**On the biaxial strain in the (10-10) plane required for a given minimum direct gap of ScGa2InO6 (P-3m1)**

At what biaxial strain in the (10-10) plane does the minimum direct gap of ScGa2InO6 (P-3m1) reach 2.57 eV, to within 0.01 eV? This question is addressed here by calculations with PBEsol in ABINIT 10.8.3. The set of settings at which calculations were possible is limited to -3, -2, -1 and 0 %.

The first calculation, at 0 %, gives 2.34 eV. A value that is too low at an extreme setting leaves only one direction open. Accordingly, -2 % was examined next, and it gave 2.50 eV. Drawing a straight line through the two most recent results suggests about -2.9 %. The run is therefore made at -3 %, the nearest available setting, and yields 2.57 eV. This value meets the target of 2.57 eV within the tolerance, so no further runs are required.